**AlGa3As2N2 (P3m1): dependence of the mean nearest-neighbour distance on pressure**

Target: a mean nearest-neighbour distance of 2.088 Å (tolerance 0.003 Å) for AlGa3As2N2 (P3m1), adjusted through the pressure. Method: PBE, CP2K. Within this data set, the setting takes the values 0, 2.5, 5, 7.5 and 10 GPa only.

The initial calculation at 0 GPa yields 2.102 Å. The value obtained so far is too high, and pressure usually brings the atoms closer together. The search therefore moved to 2.5 GPa, where the result is 2.087 Å. The result agrees with the target of 2.088 Å within the tolerance, so no further runs were made. The setting that would give exactly 2.088 Å, interpolated between the runs, is about 2.33 GPa.